At which strain along [0001] under uniaxial stress does the minimum direct gap of ScInN2 (R-3m) come to 2.967 eV, within 0.008 eV? Calculations with G0W0@PBE in VASP answer this. Before these calculations, the structures had been relaxed with another method, PBE. Keep in mind that calculations are possible at -0.75, 0, +0.75 and +1.5 % only.

A first calculation at 0 % yields 3.028 eV. At this point the result is too high, but one run cannot show the direction. A second run at +1.5 % yields 2.877 eV.

Next, a linear estimate from the last two runs gives about +0.61 %, so the run is made at +0.75 %. It gives 2.966 eV. The target of 2.967 eV is now met within the tolerance, and the search is complete.